Which share of In replaced by Al gives the wanted lattice parameter a for In4SbAsP2 (Pm)

I want the share of In replaced by Al at which the lattice parameter a of In4SbAsP2 (Pm) reaches 7.1192 Å, within 0.0300 Å. I calculate it with PET-OMat-S+D3(BJ) in UPET. Only 0, 25, 50, 75 and 100 % can be computed, so I stay with those.

Starting point 25 %. Result: 7.3294 Å.

That is above the target. I cannot yet tell the direction, so I run 75 % as well. Result: 7.1144 Å. That meets the target of 7.1192 Å, and I end the search.